At what biaxial strain in the (001) plane does CaCrO4 (I4_1/amd) reach a minimum direct gap of 2.910 eV, to within 0.004 eV? To find out, we run mBJ calculations in VASP 6.6.1 at several settings. Before these calculations, the crystal structures had been relaxed with PBE. The settings available for a run are -1.5, -0.75, 0, +0.75 and +1.5 %, and nothing in between.

Our first setting is +0.75 %, which gives 2.953 eV. Too high so far. A second run at +1.5 % will show which direction to take, and it gives 2.976 eV. The last two results, joined by a straight line, point to about −0.65 %. Running at the nearest available setting, −0.75 %, gives 2.913 eV. This is within the tolerance of the target, so the search stops here.